The aim is to find the share of S replaced by Se at which SnS2 (Fd-3m) has a density of 5.572 g/cm³ (tolerance 0.060 g/cm³). Calculations were run with mBEEF in VASP 6.6.1. The available settings are limited to 0, 25, 62.5, 87.5 and 100 %.

At 62.5 %, the starting point, the result is 5.099 g/cm³.

Too low so far. To establish the direction, a second point is taken at 0 %, which yields 4.198 g/cm³.

On a straight-line estimate the target falls at about 95 %, so the next run is at the nearest setting, 100 %. It gives 5.543 g/cm³.

The value is accepted, being within the tolerance, and the search ends.